This section looks for one among 14 crystals that contain yttrium with a volume per atom of 13.277 Å³, within 0.500 Å³. Candidates are calculated one at a time with r2SCAN in the unnamed plane-wave code. The mean atomic mass is already known for all candidates. It is given in the table below.

```
candidate,structure,mean atomic mass (u)
YCuSO,P4/nmm,50
YScPb,I4/mmm,114
Y2ZnPt,P4/mmm,110
Y5Sc3In4N12,I-4m2,50
YScGa2O6,R3,37
YSc5N6,C2/m,33
Y2O3,P-3m1,45
YSc2InN4,R3m,44
YAl3,Fm-3m,42
LuYAl2O6,P4/mmm,41
YTiGe,P4/nmm,70
Y3MgO,Pm-3m,61
YGaN2,P-4m2,47
Y2Ti2O7,Fd-3m,35
```

The choice is guided by earlier results. For crystals that contain yttrium, those with a higher mean atomic mass mostly show a larger volume per atom.

1. The first candidate is YCuSO. Its volume per atom comes out as 15.142 Å³.
2. This is too high. So the next candidate should have a lower mean atomic mass. It is LuYAl2O6, with a mean atomic mass of 41 u. It gives 9.870 Å³.
3. A linear estimate from the last two results places the target near a mean atomic mass of 47 u. The closest remaining candidate is YGaN2 (47 u). It gives 14.616 Å³.
4. On a straight line through the last two points, the target lies at a mean atomic mass of about 45 u. Y2O3, with 45 u, is nearest among those left. Its result is 13.533 Å³.

The value is close enough to 13.277 Å³. This crystal is therefore the answer.